**Using the biaxial strain in the (110) plane to reach a given mean nearest-neighbour distance for TlCuSe2 (I-42d)**

The task is to find the biaxial strain in the (110) plane at which TlCuSe2 (I-42d) has a mean nearest-neighbour distance of 2.478 Å, within 0.001 Å. The calculations are carried out with PBE+D3(BJ) in CP2K. Calculations are possible at -2.25, -1.5, -0.75 and 0 %, but not at any setting in between.

The first run, at 0 %, gives 2.486 Å.

Our value is too high. It is known that stretching a crystal usually moves its atoms apart, so the search continues with -0.75 %. This gives 2.478 Å. This result is close enough to the target, so no further runs are needed.